The question here is at which share of O replaced by Se the maximum gap near the Fermi level of YTaO4 (P2/c) comes to 4.125 eV, to within 0.060 eV. Calculations with vdW-DF3-opt2 in Quantum ESPRESSO are used to find it. Before these calculations, the structures were relaxed with a different method, HSE06. The settings open to us are limited to 0, 3.12, 6.25 and 12.5 %, so only these can be considered.

We start with 3.12 % and obtain 3.328 eV. This is too low, and a single run does not tell us which way to go, so we make a second run at 0 %. It gives 4.138 eV. The result is within the tolerance of the target value, so no further runs are needed. In total the search took two runs. By interpolation between the runs, the exact value 4.125 eV corresponds to about 0.05 %.